Among 12 crystals of three elements, we seek one whose Young's modulus equals 55.80 GPa within 5.00 GPa. The Young's modulus is computed with SevenNet-0 in SevenNet, for a single candidate per run.

Earlier calculations already give the volume per atom for every candidate. These values are collected in the following table.

```
candidate	structure	volume per atom (Å³)
Al2SnO5	Cmcm	11.3
WGeO5	Pmc2_1	14.9
LuGaO3	R-3	11.8
CuPdSn2	Pnnm	20.1
Zn2SiO4	Pbam	9.5
SiCO4	P2_1	11.1
Hf2AlCu	P3m1	18.5
InAuSn	P4/nmm	25.6
V6AlSn	Pm-3	14.6
Al5As4P	I-4	22.9
Al3In5P8	R3m	24.2
ThHf2O6	P-31m	14.2
```

Among crystals of three elements, a larger volume per atom mostly goes with a lower Young's modulus, as earlier results show. We use this to choose which candidate to calculate.

Run 1: InAuSn, which gives 16.41 GPa.

The value falls short of the target. A candidate with a smaller volume per atom is CuPdSn2 (20.1 Å³), and its result is 59.12 GPa.

The search is complete: this is the crystal we were after, found after two runs.